We want the thickness of a film with (10-10) faces at which InP (wurtzite) has a minimum direct gap of 1.69 eV, to within 0.04 eV, and we find it with PBE calculations in GPAW. The possible settings are 3.6, 7.3, 10.9 and 14.6 Å. Runs at other values are not an option.

A first calculation at 7.3 Å yields 1.17 eV. The value is below the target, and it is not yet clear which way the setting should change. At 10.9 Å the result is 0.97 eV. The last step made things worse, so the search turns back to 3.6 Å on the other side. There the result is 1.69 eV. That is within the tolerance, so the search ends here after three runs.